Among 11 crystals that contain carbon, one with a density of 5.9 g/cm³, within 0.2 g/cm³, is sought. The density is calculated for one candidate at a time at the rev-vdW-DF2 level with VASP.

The following table gives the mean atomic mass of each candidate, which is known in advance.

```json
[
  {"candidate": "SnPbCO", "structure": "P3m1", "mean atomic mass (u)": 88},
  {"candidate": "TaSi7Ge4C4", "structure": "P3m1", "mean atomic mass (u)": 45},
  {"candidate": "TaSi4Ge2C3", "structure": "P3m1", "mean atomic mass (u)": 47},
  {"candidate": "Ti2Se2C", "structure": "I4/mmm", "mean atomic mass (u)": 53},
  {"candidate": "HC", "structure": "P-3m1", "mean atomic mass (u)": 7},
  {"candidate": "FeC2N2O2", "structure": "C2/m", "mean atomic mass (u)": 20},
  {"candidate": "Ge2C3", "structure": "R3m", "mean atomic mass (u)": 36},
  {"candidate": "Zr3CN2", "structure": "I4/mmm", "mean atomic mass (u)": 52},
  {"candidate": "Nb2C", "structure": "CdI2 type", "mean atomic mass (u)": 66},
  {"candidate": "Hf2Si3Sn2C3", "structure": "R3m", "mean atomic mass (u)": 71},
  {"candidate": "Ti2TeSeC", "structure": "Cmcm", "mean atomic mass (u)": 63}
]
```

For crystals that contain carbon, it is known from earlier results that the density is mostly higher where the mean atomic mass is higher. This relation is applied when candidates are chosen. Calculation of the first candidate, HC, gives 1.7 g/cm³. The value falls short of the target, so a candidate with a higher mean atomic mass is chosen. For Nb2C (66 u), 7.8 g/cm³ is obtained. Taking a straight line through the preceding two results, a mean atomic mass near 48 u is predicted. Among the remaining crystals, TaSi4Ge2C3 (47 u) is nearest and yields 5.6 g/cm³. Linear estimation based on the last two results indicates a mean atomic mass of roughly 50 u. The candidate nearest to this, Zr3CN2 at 52 u, results in 7.0 g/cm³. The search was concluded without a match. Based on the results obtained and the selection rule applied, the sought crystal is expected to have a mean atomic mass between 47 u and 52 u, but no untried candidate falls within this interval. The closest result, 5.6 g/cm³, was obtained for TaSi4Ge2C3.